Calculations with PBE in VASP are used to find the biaxial strain in the (001) plane at which Zn3P2 (P4_2/nmc) has a mean nearest-neighbour distance of 2.3623 Å. A deviation of up to 0.0009 Å is accepted. The search is limited to the settings -1.6, -0.8, 0, +0.8 and +1.6 %, since runs are possible there and nowhere else.

Starting at -1.6 %, the calculation gives 2.3579 Å.

So far the result is too low. It is known that stretching a crystal usually moves its atoms apart. This points to -0.8 % as the next setting, which gives 2.3627 Å. This meets the target. At -0.8 % the value is 2.3627 Å, close enough to 2.3623 Å. It took two runs.